**Screening crystals that contain cobalt by mean nearest-neighbour distance**

This search goes through 15 crystals that contain cobalt looking for a mean nearest-neighbour distance of 2.399 Å within 0.020 Å. The mean nearest-neighbour distance of each candidate comes from a separate SevenNet-l3i5 calculation in SevenNet.

We already have the mean atomic mass of all candidates. Here it is:

```
candidate              mean atomic mass (u)
Co4Cu3Ag (I4/mmm)                        67
Mn3Co4Ni (Amm2)                          57
MnCoNi6 (Amm2)                           58
CoNiPt2Ge4 (Pm)                         100
V2CoNiSi8 (R3m)                          37
ZnCoRuGe (F-43m)                         75
Fe2Co3Pt3 (P4mm)                        109
HfCoSb (half-Heusler)                   120
TaCo2Ir (P4/mmm)                        123
MgCoCu2O4 (Cm)                           34
ZnCoTeO (R3m)                            67
Co3RuSi3Ge (R3)                          54
CoRu (R-3m)                              80
CoCu (NiAs type)                         61
GaCo3 (P6_3/mmc)                         62
```

Among crystals that contain cobalt, a higher mean atomic mass has mostly gone with a larger mean nearest-neighbour distance in earlier results, and the search uses this to choose candidates. Our first calculation is for TaCo2Ir, with a result of 2.635 Å. Above target. Going to a lower mean atomic mass, we calculate CoNiPt2Ge4 (100 u) and get 2.398 Å. The result lies within the tolerance, which makes this crystal the answer.